Which of 8 sheets that contain thallium has a minimum direct gap of 3.56 eV, within 0.05 eV? The minimum direct gap is calculated with r2SCAN in VASP 6.6.1, one candidate at a time.

Below is the mean nearest-neighbour distance of each candidate, taken from earlier calculations.

```
candidate                                 form  mean nearest-neighbour distance (Å)
GaTlSeS                           single layer                                 2.53
Tl2O          turned 180°, Tl over a deeper Tl                                 2.54
Tl2S                              single layer                                 2.91
TlBr                              single layer                                 3.08
Tl2Pt4Bi3I3                       single layer                                 2.76
Ga3Tl3Te2Se4                      single layer                                 2.58
Tl2Pt4Bi3Cl3                      single layer                                 2.65
Tl2Pt4Bi3Br3                      single layer                                 2.71
```

The choice among sheets that contain thallium is guided by earlier results. Within sheets that contain thallium, a larger mean nearest-neighbour distance mostly comes with a larger minimum direct gap.

First, Tl2Pt4Bi3I3 is calculated: 1.41 eV. This is too low, so a crystal with a larger mean nearest-neighbour distance is next: TlBr, at 3.08 Å. It gives 3.55 eV. This is the crystal sought. The search took two runs.